### Searching among crystals of space group P2_1/c for a target formation energy

Among 13 crystals of space group P2_1/c, we look for a formation energy of -1.8587 eV/atom, within 0.0900 eV/atom. The formation energy of each candidate is calculated in turn, with PBE in GPAW 26.7.0.

Here are the candidates together with their known mean atomic mass.

```
candidate	mean atomic mass (u)
PdPtGe2	111.7
HgSb4	137.5
Ba2Sb2O5	66.5
FeTeS	71.8
Ba2Bi2O5	85.8
GePSe3	68.1
ZnP2	42.4
Na2ZnO2	28.7
WO3	58.0
WSe3	105.2
PdTeSe	104.3
HfO2	70.2
NbVO4	34.6
```

The search is guided by a trend seen in earlier results for crystals of space group P2_1/c, where a higher mean atomic mass mostly goes with a higher formation energy.

Our first calculation is for HfO2, with a result of -3.4684 eV/atom. Since we are below the target, we move to a higher mean atomic mass. The candidate is PdPtGe2 (111.7 u), and it gives -0.4668 eV/atom. Drawing a straight line through the two latest results, we expect the target at a mean atomic mass of about 92.5 u. We take Ba2Bi2O5, at 85.8 u, and obtain -1.8934 eV/atom. This crystal meets the target of -1.8587 eV/atom within the tolerance, so it is the one we were looking for. The search took three runs.